Searching crystals of space group P-42m for a given band gap

Which of 11 crystals of space group P-42m has a band gap of 2.14 eV, within 0.20 eV? The band gap is calculated with LAK in VASP 6.6.1, one candidate at a time. Earlier calculations give the mean nearest-neighbour distance of each candidate:

| candidate | mean nearest-neighbour distance (Å) |
|---|---|
| ZrHf2MoO8 | 2.06 |
| In4SbAsP2 | 2.66 |
| LiTaCu2S4 | 2.35 |
| ZrHf2GeO8 | 1.97 |
| LiTaCu2Se4 | 2.48 |
| Ga4SbAs2P | 2.48 |
| ZrHf2SiO8 | 1.90 |
| Ga4Sb2AsP | 2.51 |
| LiVCu2S4 | 2.26 |
| ZrHf2TiO8 | 2.00 |
| LiTaCu2Te4 | 2.67 |

The choice is guided by earlier results for crystals of space group P-42m: where the mean nearest-neighbour distance is larger, the band gap is mostly smaller.

1. Starting with ZrHf2SiO8 gives 4.35 eV.
2. The last result is too high. A larger mean nearest-neighbour distance points to LiTaCu2S4 (2.35 Å), which gives 2.10 eV.

This is the crystal that was looked for, so the search ends.